It is to be determined at which pressure the volume per atom of Cd3Br4F2 (I4/mmm) reaches 28.9 Å³, within 0.2 Å³. This is answered by calculations with PBE in VASP. The available settings are limited to 0, 1.5, 3 and 4.5 GPa, and no runs are possible at other values.

A first calculation at 0 GPa yields 31.6 Å³.

The value obtained so far is too high. Since pressure lowers the volume per atom, the next run is made with 3 GPa, which gives 28.8 Å³.

The target is thereby met within the tolerance, so no further runs are made.